We have 12 crystals that contain selenium. We want one with a band gap of 0.63 eV, give or take 0.10 eV. Each candidate is calculated separately with G0W0@HSE06 in VASP. The structures used here were not relaxed with the same method. They were relaxed beforehand with r2SCAN+rVV10. The mean atomic mass does not need to be calculated. The table below gives it for every candidate.

| candidate | structure | mean atomic mass (u) |
|---|---|---|
| Mo2TeSe2S | P3m1 | 85 |
| Se2C | Pna2_1 | 57 |
| GeSn3Se4 | Cmc2_1 | 93 |
| Ge4Te3Se | Pm | 94 |
| Se2C | Pnma | 57 |
| Se2C | Pa-3 | 57 |
| GeSe | Pnma | 76 |
| Se2C | rutile | 57 |
| Pb2TeSe | Pmn2_1 | 155 |
| Ge3Te2Se | P3m1 | 92 |
| MoSe2 | P6_3/mmc | 85 |
| Ge5Sn3Se8 | Cm | 84 |

For crystals that contain selenium, a higher mean atomic mass mostly goes with a smaller band gap. Earlier results show this. It helps us pick the next candidate. We start with Se2C (Pna2_1). The calculation gives 4.37 eV. The result is above what we want. We turn to Ge4Te3Se, which has a higher mean atomic mass of 94 u. Its calculation gives 0.29 eV. A straight line through the last two results puts the target at a mean atomic mass of about 91 u. Of the remaining candidates, Ge3Te2Se comes nearest (92 u), and it gives 0.64 eV. This crystal fits. The search is over.